Calculations with MACE-MPA-0 in MACE are used to find the biaxial strain in the (0001) plane that brings the density of Al2AsP (R3m) to 3.058 g/cm³, within 0.006 g/cm³. Calculations can be done at -1.5, -0.75, 0, +0.75 and +1.5 % and at no other setting.

At +1.5 %, the first run gives 2.967 g/cm³. It is known that stretching a crystal usually lowers its density. With the current value too low, the search continues at +0.75 %, which yields 2.996 g/cm³.

A linear estimate from the last two runs puts the target at about -0.85 %. The nearest available setting, -0.75 %, gives 3.056 g/cm³. This is within the tolerance, and the search ends.

The runs discussed so far appear in the table below, in chronological order.

| strain (%) | density (g/cm³) |
|---|---|
| 1.5 | 2.967 |
| 0.75 | 2.996 |
| -0.75 | 3.056 |